Here is a search problem. For Ga2TeSe (P-6m2), at which pressure does the lattice parameter a come to 3.889 Å within 0.005 Å? The runs use PBE+D3(BJ) in VASP. The available settings are limited to 0, 1, 2 and 4 GPa.

Run one is at 0 GPa and yields 3.934 Å. The value so far is too high. Since pressure usually shortens the lattice parameters, the next setting should be 1 GPa. It gives 3.905 Å.

Using a linear estimate through the last two points gives about 1.6 GPa. The nearest setting is 2 GPa, and there the value is 3.879 Å. The search ends without a match. The target of 3.889 Å falls between 1 GPa and 2 GPa, two neighbouring settings, and neither is close enough. The better of them is 2 GPa, at 3.879 Å. A straight line between their results crosses the target at about 1.6 GPa.

The runs described above are summarised below, from first to last.

| pressure (GPa) | a (Å) |
|---|---|
| 0 | 3.934 |
| 1 | 3.905 |
| 2 | 3.879 |